## Screening crystals that contain zinc by formation energy

Here we search 15 crystals that contain zinc for a formation energy of -0.61 eV/atom, to within 0.05 eV/atom. Each candidate is calculated in turn with r2SCAN+D4, using the unnamed code. Here is the mean atomic mass of every candidate, which is known beforehand.

| candidate | mean atomic mass (u) |
|---|---|
| Zn2AlAgO4 (I-42m) | 41.2 |
| Zn2GaNO2 (Cmc2_1) | 41.1 |
| ZnSb2 (Pa-3) | 103.0 |
| ZnBe3TeSe2S (Cm) | 51.3 |
| ZnCdTe2 (Pmc2_1) | 108.2 |
| Zn2GaAgS4 (I-42m) | 54.6 |
| ZnGa2CdCu2S6 (P1) | 53.1 |
| ZnCd3Se4 (I-42m) | 89.8 |
| ZnGaCuS3 (Cm) | 49.1 |
| Zn2AlAgS3O (Cm) | 47.2 |
| ZnCd5Te4Se2 (P3m1) | 108.0 |
| ZnAlGaO4 (Imma) | 32.3 |
| Zn5CdSe6 (P3m1) | 76.1 |
| ZnS (zinc blende) | 48.7 |
| Zn2GaIn3O8 (R-3m) | 48.1 |

In earlier results for crystals that contain zinc, a higher formation energy mostly came with a higher mean atomic mass, so the mean atomic mass serves as a guide.

The search opens with Zn2AlAgO4, and the result is -1.85 eV/atom. That is too low, so a crystal with a higher mean atomic mass is next: ZnCd3Se4, whose mean atomic mass is 89.8 u. It gives -0.59 eV/atom. This crystal fits the target, and the search ends here.